We look for the strain along a shortest lattice vector under uniaxial stress at which MgSn2O3 (single layer) has an electron affinity of 2.08 eV (to within 0.01 eV), using PBE in GPAW. We used structures previously relaxed at the LDA level. Runs can be performed at 0, +1, +2 and +4 %, but not at any intermediate setting.

We start at 0 %, which gives 2.25 eV. The first run used an end setting of the range and gave a value that is too high, so only settings on one side remain. We therefore continue with +1 %, which gives 2.21 eV.

Drawing a straight line through the latest two points puts the target near +4.2 %. At +4 %, the closest setting, the result is 2.08 eV. That result meets the target of 2.08 eV within the tolerance, and we stop after three runs.